Target for Si (diamond): an electron affinity of 3.599 eV, within 0.030 eV. I change the thickness of a hydrogen-capped film with (001) faces and calculate each setting with LDA in VASP. All geometries come from an earlier relaxation with PBEsol. The settings open to me are 5.4, 10.9, 16.3 and 21.8 Å, and nothing else.

The first run, at 16.3 Å, gives 4.175 eV.

Above target. One run is not enough to choose a direction, so next is 10.9 Å, giving 4.048 eV.

Still short of the target after a step the right way. I tried 5.4 Å, further on: 3.604 eV.

This is within tolerance, so the search ends after three runs.